The question is which of 15 crystals that contain chromium has a maximum atomic spin moment of 2.32 μB, to within 0.10 μB. The maximum atomic spin moment is calculated for one candidate at a time with PBEsol in VASP 6.6.1. The table below gives the volume per atom of every candidate, taken from earlier calculations.

```json
[
  {"candidate": "Rb2KCrF6 (Fm-3m)", "volume per atom (Å³)": 16.972},
  {"candidate": "Cs2KCrF6 (Fm-3m)", "volume per atom (Å³)": 17.875},
  {"candidate": "Li2CrF6 (P4_2/mnm)", "volume per atom (Å³)": 10.248},
  {"candidate": "CrFeIr4Ge2 (R-3m)", "volume per atom (Å³)": 13.864},
  {"candidate": "Zn2CrAu (P4/mmm)", "volume per atom (Å³)": 14.610},
  {"candidate": "Nb4CrN5 (P-6m2)", "volume per atom (Å³)": 10.150},
  {"candidate": "Cr2SeO (R-3m)", "volume per atom (Å³)": 13.450},
  {"candidate": "Cr3PO7 (R3m)", "volume per atom (Å³)": 11.274},
  {"candidate": "TiCrO3 (R-3)", "volume per atom (Å³)": 9.790},
  {"candidate": "CrAgTe2 (P-3m1)", "volume per atom (Å³)": 22.775},
  {"candidate": "ZrHfCrN3 (P3m1)", "volume per atom (Å³)": 10.469},
  {"candidate": "Nb2MnCrP2 (Pmn2_1)", "volume per atom (Å³)": 13.028},
  {"candidate": "VCrF6 (R-3)", "volume per atom (Å³)": 11.897},
  {"candidate": "Na4Cr2NiPdF14 (C2/m)", "volume per atom (Å³)": 12.717},
  {"candidate": "Ba2CrNiO6 (P4/mmm)", "volume per atom (Å³)": 12.409}
]
```

Previous results suggest that, for crystals that contain chromium, the maximum atomic spin moment is mostly larger where the volume per atom is larger. Candidates are picked with this in mind.

Starting with VCrF6: 2.91 μB. Too high. Moving to a smaller volume per atom, we try TiCrO3 (9.790 Å³), which gives 2.39 μB. That is the one. Two runs in all.